Task: find the biaxial strain in the (001) plane that gives GaFe2Sb (P2_1) a mean nearest-neighbour distance of 2.494 Å, within 0.001 Å. The answer comes from PBE calculations done in Quantum ESPRESSO. The available settings are -2.4, -1.6, -0.8 and 0 %, and no others can be run.

The first run, at 0 %, gives 2.497 Å. So far the result is too high. It is known that stretching a crystal usually moves its atoms apart. This points to −1.6 % as the next setting, which gives 2.491 Å. By a linear estimate from the last two runs, the target lies at about −0.80 %. The next run uses the nearest setting, −0.8 %, and gives 2.496 Å. Both −1.6 % and −0.8 % fall outside the tolerance, although the target of 2.494 Å lies between their results. They are neighbours, so no setting remains between them. The nearest result is that of −0.8 %, 2.496 Å. A straight line through the two results meets the target near −1.12 %.